The question here is at which thickness of a film with (001) faces the electron affinity of CaSe (rock salt) comes to 2.44 eV, to within 0.01 eV. Calculations with PBE+D3 in CP2K are used to find it. The settings open to us are limited to 5.9, 8.8, 11.8 and 14.7 Å, so only these can be considered.

Our starting point is 14.7 Å. There the result is 2.54 eV. Too high at the first, end-of-range setting. That leaves settings on one side only. The next, 8.8 Å, gives 2.44 eV. The result is within the tolerance of the target value, so no further runs are needed. In total the search took two runs.